### A search among crystals that contain titanium for a chosen density of states near the Fermi level

Here the question is which of 9 crystals that contain titanium reaches a density of states near the Fermi level of 0.229 states/eV per atom, give or take 0.010 states/eV per atom. The density of states near the Fermi level is computed for one candidate at a time, with PBEsol+SOC in VASP 6.6.1. The atomic positions and cell shapes had already been relaxed with r2SCAN, not with the method used for these calculations.

Each candidate is listed with its mean atomic mass, which is known beforehand.

| candidate | structure | mean atomic mass (u) |
|---|---|---|
| Sc2TiN3 | P-3m1 | 29.97 |
| Ti3Al4 | I4/mmm | 35.93 |
| Ti2In | P6_3/mmc | 70.18 |
| Ti3MoN4 | Pmmm | 36.95 |
| TiMoSiC3 | P3m1 | 34.66 |
| ZrHfTi2N2 | Amm2 | 65.58 |
| TiIr7 | Fm-3m | 174.18 |
| KBaTi2O6 | Fm-3m | 36.82 |
| HfTiBr6 | Fm-3m | 88.22 |

Earlier results for crystals that contain titanium show that those with a higher mean atomic mass mostly have a higher density of states near the Fermi level, and we use this to guide the choice.

Starting with TiMoSiC3, we obtain 0.445 states/eV per atom. Since the result is above the target, the next candidate should have a lower mean atomic mass. We choose Sc2TiN3 (29.97 u), which gives 0.231 states/eV per atom. This crystal meets the target within the tolerance, and no further candidates need to be checked.